**On the choice of biaxial strain in the (001) plane that gives Gd2CuO4 (I4/mmm) a desired volume per atom**

We ask what biaxial strain in the (001) plane brings the volume per atom of Gd2CuO4 (I4/mmm) to 12.77 Å³, allowing a deviation of 0.05 Å³. The answer is sought through calculations with MACE-MPA-0 in MACE. At our disposal are runs at the settings -3, -1.5, 0, +1.5 and +3 % and at no others, and it is within this set that the answer has to be found.

The search opens with a run at 0 %, which gives 13.02 Å³. It is known that stretching a crystal usually gives it more volume. With the current value too high, this fixes the side on which the search must continue, and the run with −1.5 % returned 12.75 Å³. This lies within the tolerance, and the search ends here.